Workflow record: lattice parameter c of GaIn2BN4 (Cm) controlled by pressure

The aim was to find the pressure at which the lattice parameter c of GaIn2BN4 (Cm) reached 5.5758 Å, within 0.0040 Å. Calculations with PBE in SIESTA 5.4.2 were used to answer this. The workflow allowed runs at 0, 2, 4 and 6 GPa and at no other settings.

A first calculation was made at 0 GPa. The result was 5.6005 Å. The run left the value too high. As pressure usually shortens the lattice parameters, the setting was moved to 4 GPa, and the result was 5.5512 Å. A straight line through the last two runs reached the target at about 2.0 GPa. The nearest setting available was 2 GPa, which gave 5.5757 Å. This was within the tolerance of the target, and the search ended after three runs.

The runs are tabulated below in the order in which they were performed.

\begin{tabular}{lr}
\hline
pressure (GPa) & c (Å) \\
\hline
0 & 5.6005 \\
4 & 5.5512 \\
2 & 5.5757 \\
\hline
\end{tabular}